Adjusting pressure to reach a set maximum zone-centre phonon frequency without LO shift for Al (P6_3/mmc)

Aim: find the pressure at which Al (P6_3/mmc) has a maximum zone-centre phonon frequency without LO shift of 388 cm⁻¹, within 2 cm⁻¹. Calculations with r2SCAN in VASP 6.6.1. Available settings for the runs: 0, 1.5, 3 and 6 GPa. No other values can be run.

The first calculation, at 0 GPa, yields 348 cm⁻¹.

The starting setting was the end of the available range, and its value was too low. The search can move in one direction only. Next: 1.5 GPa, giving 359 cm⁻¹.

A straight line through the last two runs reaches the target at about 5.5 GPa. Nearest available setting 6 GPa: 387 cm⁻¹.

Search complete after three runs: 6 GPa, with 387 cm⁻¹.